Finding a crystal with the wanted mean nearest-neighbour distance among crystals of space group C2/m that contain selenium

Out of 13 crystals of space group C2/m that contain selenium, I wanted one whose mean nearest-neighbour distance came to 2.5817 Å within 0.0100 Å. I ran rev-vdW-DF2 calculations in VASP, one candidate after another. Here is the mean atomic mass for each candidate, which was known beforehand.

```
candidate	mean atomic mass (u)
Sn3Se2S4	71.4
NbWSe4	98.8
Sb2Se3	96.1
HfTeSe	128.4
ZrHf4Se10	106.3
CrAsSe3	72.8
Ga2In4Se9	87.3
InSe	96.9
Ga4In2Se9	81.3
MnAsSe3	73.4
CrPSe3	64.0
Ge3Te2Se2S2	77.2
Sb2TeSe2	105.8
```

Earlier results for crystals of space group C2/m that contain selenium showed that those with a higher mean atomic mass mostly had a larger mean nearest-neighbour distance, so I used that to guide the choice.

1. The search began with InSe, for which I got 2.7025 Å.
2. Since the value was too high, I went for Ga4In2Se9, with a lower mean atomic mass of 81.3 u. It came out at 2.5873 Å.

Since that was close enough to 2.5817 Å, this crystal was the one sought.